Target: a density of states near the Fermi level of 1.166 states/eV per atom for TiMo (Cmmm), tolerance 0.010 states/eV per atom. Variable: strain along [001] under uniaxial stress. Calculations: PBEsol in VASP 6.6.1. Only the settings -1.5, 0, +1.5 and +3 % can be run.

Run 1 at −1.5 %: 1.096 states/eV per atom.

The first run used an end setting of the range and the result was too low. Only settings on one side remain. The next run uses +1.5 %, which gives 1.238 states/eV per atom.

From a straight line through the two latest results, the target falls at roughly 0.0 %. The closest available setting is 0 %. It yields 1.164 states/eV per atom.

The target of 1.166 states/eV per atom is met within tolerance, and the search stops here.